Search over strain along [0001] under uniaxial stress for a target uniaxial stress in BN (wurtzite)

At which strain along [0001] under uniaxial stress does the uniaxial stress of BN (wurtzite) come to -14.96 GPa, to within 3.00 GPa? Calculations with PBEsol+D3(BJ) in VASP are used to answer this. Calculations are available only at the following settings: -3, -1.5, +1.5 and +3 %.

At -3 %, the initial calculation yields -35.11 GPa.
So far the result is too low. It is known that more stretching needs more tensile stress. The search therefore moves to +1.5 %, which yields 15.26 GPa.
From the last two runs, a linear estimate puts the target at about -1.2 %. Of the settings available, -1.5 % lies closest, and there the result is -16.82 GPa.
With this result inside the tolerance, the search is complete after three runs.